This part of the work searches over biaxial strain in the (110) plane for BaSrTi2O6 (P4/mmm) until its mean nearest-neighbour distance matches 2.1640 Å to within 0.0006 Å, using PET-OMat-S calculations in UPET 0.3.1. For now, the set of settings we can run is limited to 0, +1.2, +2.4 and +3.6 %.

Starting from +3.6 %, we get 2.1688 Å. So far the result is too high. Since stretching a crystal usually moves its atoms apart, we moved to +1.2 % next, and that gave 2.1605 Å. The linear estimate from the two most recent runs is about +2.2 %, so we went to the nearest available setting, +2.4 %. That gives 2.1641 Å. With that inside the tolerance, we can stop. The search used three runs altogether.